The task: find the pressure at which Si5Ge6Pb (P3m1) has a mean nearest-neighbour distance of 2.431 Å, within 0.001 Å. We use r2SCAN in GPAW for each run. Only a fixed set of settings can be run: 0, 0.5, 1 and 1.5 GPa.

Our first setting is 1 GPa. It gives 2.423 Å. The last value was too low. Since pressure usually brings the atoms closer together, the right move is toward 0 GPa. The result there is 2.433 Å.

Between 0 GPa and 1 GPa the value crosses the target. We run at 0.5 GPa in that range and get 2.428 Å. The target of 2.431 Å is bracketed by 0 GPa and 0.5 GPa, which are neighbouring settings. Both results still fall outside the tolerance. We report 0 GPa as the closest, with 2.433 Å. If we draw a straight line between the two results, the target sits at about 0.20 GPa.